### Finding a crystal with a chosen maximum atomic spin moment among sheets that contain sulfur

This section describes a search over 11 sheets that contain sulfur. The target is a maximum atomic spin moment of 2.575 μB, with a tolerance of 0.100 μB, and each maximum atomic spin moment is computed with rev-vdW-DF2 in VASP 6.6.1, one candidate at a time. For each candidate, the density of states near the Fermi level from earlier calculations is listed here.

```
candidate,form,DOS within 0.2 eV of the Fermi level (states/eV per atom)
FeC2S2N2,2 layers,0.449
HfCrTe2S2,2 layers,0.400
MnGa2S4,2 layers,0.314
NiSO,"turned 180°, O over S",0.911
MnSiS3,single layer,0.448
TiMnS2Br2,single layer,0.545
NbCrSe2S2,single layer,0.451
VSnSe2S2,single layer,0.457
MoSn2S6,single layer,0.463
CoMoSe2S2,single layer,0.593
MnCrP2S6,single layer,0.224
```

In sheets that contain sulfur, as earlier results show, the maximum atomic spin moment mostly decreases as the density of states near the Fermi level becomes higher. This served as our guide in the search. The first candidate is CoMoSe2S2, and its maximum atomic spin moment comes out as 0.683 μB. The result is below the target. We therefore pick MnGa2S4, whose density of states near the Fermi level is lower at 0.314 states/eV per atom, and obtain 3.867 μB. A straight-line estimate through the latest two results gives a density of states near the Fermi level of about 0.427 states/eV per atom. Of the candidates not yet calculated, MnSiS3 lies nearest, at 0.448 states/eV per atom, and yields 2.400 μB. The last result falls short, so we go to HfCrTe2S2, where the density of states near the Fermi level is lower (0.400 states/eV per atom). The calculation gives 2.579 μB. This is within the tolerance of the target value, so this crystal is the one we wanted and no further candidates need to be checked.